**Screening of crystals of space group P4/mmm that contain palladium for a chosen value of the quasiparticle mass enhancement**

Which of 12 crystals of space group P4/mmm that contain palladium reaches a quasiparticle mass enhancement of 1.28 within 0.01? I address this with PBEsol+DMFT calculations in w2dynamics 1.1.5 on the bands of Quantum ESPRESSO 7.5, one candidate after another. All structures were relaxed with r2SCAN prior to the calculations reported here. The calculations assume a paramagnet at 600 K.

I start from the maximum instantaneous d-shell moment values of the candidates, known from earlier calculations and collected in the following table.

```
candidate  max. instantaneous moment of a d shell (μB)
GaPd5P                                            0.75
NiPdSn4                                           0.96
TaPd                                              0.82
InAu2Pd                                           0.64
AgPd2Sn                                           0.64
AgPd                                              0.57
PdPt                                              0.77
In4CoPd                                           1.43
Pd4SiGe                                           0.76
NiPdSi4                                           0.98
HfTiPd6                                           1.61
InAuPd2                                           0.67
```

Since earlier results for crystals of space group P4/mmm that contain palladium mostly pair a larger maximum instantaneous d-shell moment with a larger quasiparticle mass enhancement, I use the maximum instantaneous d-shell moment to pick which candidate to try. The first candidate is AgPd, for which I obtain 1.05. Since the value is too low, the next candidate should have a larger maximum instantaneous d-shell moment. I take NiPdSi4 (0.98 μB), which yields 1.04. Against expectation, NiPdSi4 moves the result away from the target. The maximum instantaneous d-shell moment clearly does not tell the whole story. Since the value is too low, the next candidate should have a larger maximum instantaneous d-shell moment. I take HfTiPd6 (1.61 μB), which yields 1.27. I therefore take this crystal as the one I was looking for, since its result meets the target within the tolerance. In total I made three runs.